At which strain along [0001] under uniaxial stress does the volume per atom of SiC (P3m1) come to 10.57 Å³? The tolerance is 0.01 Å³. Runs are done with PET-OMat-S in UPET. Calculations can be done for 0, +1, +2 and +3 % and for no other settings.

First setting 0 %. The value comes out as 10.49 Å³.

Stretching a crystal usually gives it more volume. The value so far is too low. So +1 % is tried next. It gives 10.57 Å³. This is close enough. The search is complete after two runs.